The task was to set the biaxial strain in the (100) plane so that CoNiSiGe (P4mm) had a volume per atom of 11.775 Å³, within 0.010 Å³. Calculations with PBEsol in VASP answered it. The available settings were -3, -1.5, 0, +1.5 and +3 %. No others could be used.

First we tried 0 %. That gave 11.837 Å³. The current value was too high. The next step followed from the fact that stretching a crystal usually gives it more volume. We chose −1.5 %. It gave 11.769 Å³. The result was close enough to the target of 11.775 Å³. The search ended after two runs.